### Finding the strain along the line at right angles to a shortest lattice vector under uniaxial stress at which C (single layer) reaches a target maximum zone-centre phonon frequency without LO shift

The goal is a maximum zone-centre phonon frequency without LO shift of 1601.2 cm⁻¹ for C (single layer), within 5.0 cm⁻¹, by adjusting the strain along the line at right angles to a shortest lattice vector under uniaxial stress. The runs below were done with PBE in CP2K. Only the following settings can be run: -2, -1, 0, +1 and +2 %.

A first run at 0 % comes out at 1571.6 cm⁻¹. Too low so far. To see which way the value moves, a second run at +1 % is needed, and it gives 1552.4 cm⁻¹. Drawing a straight line through the last two points puts the target near -1.5 %. I used -2 %, the closest available setting, and got 1631.6 cm⁻¹. A linear estimate based on the last two runs suggests -0.8 %. The closest setting is -1 %, and the calculation there gives 1601.1 cm⁻¹. That falls within the tolerance around the target, which ends the search.

The full list of runs, in the order they were carried out, is below.

```
strain (%)	max. phonon at Γ, no LO shift (cm⁻¹)
0	1571.6
1	1552.4
-2	1631.6
-1	1601.1
```